### Search for a target lattice parameter a among crystals of space group P6/mmm that contain silicon

Which of 10 crystals of space group P6/mmm that contain silicon has a lattice parameter a of 5.626 Å, within 0.060 Å? Candidates are calculated one at a time with PET-OMat-S in UPET 0.3.1. The following table gives the known mean atomic mass of every candidate.

```
candidate   mean atomic mass (u)
LaFe3Si2                    60.4
ZrFe6Si6                    45.8
LaNi2Si3                    56.8
BaTiIr6Si4                 120.9
LaIr3Si2                   128.6
LaSi2                       65.0
LaPd2Si3                    72.7
MgCo6Si6                    42.0
CaZrIr6Si4                 116.4
BaSi2                       64.5
```

For crystals of space group P6/mmm that contain silicon, earlier results indicate that the lattice parameter a is mostly larger when the mean atomic mass is higher. This rule guided the next choice.

The first calculation is for CaZrIr6Si4 and gives 5.529 Å. Because the result is too low, BaTiIr6Si4 is calculated next, as its mean atomic mass of 120.9 u is higher. It gives 5.648 Å. With this result the search is complete: this crystal is the one required.